Adjusting the biaxial strain in the (010) plane until Mg3AsP (Pmm2) has the required in-plane stress

Which biaxial strain in the (010) plane puts the in-plane stress of Mg3AsP (Pmm2) at -1.50 GPa, within 0.30 GPa? Calculations with PBEsol in VASP 6.6.1 settle it. Runs are only available at -3, -1.5, +1.5 and +3 %.

A first run at +1.5 % gives 1.50 GPa.

The value is too high, and since more stretching needs more tensile stress, the next run uses -1.5 %. It gives -1.67 GPa.

Close enough to -1.50 GPa, so that ends the search after two runs.

An interpolation between the runs puts exactly -1.50 GPa at about -1.34 %.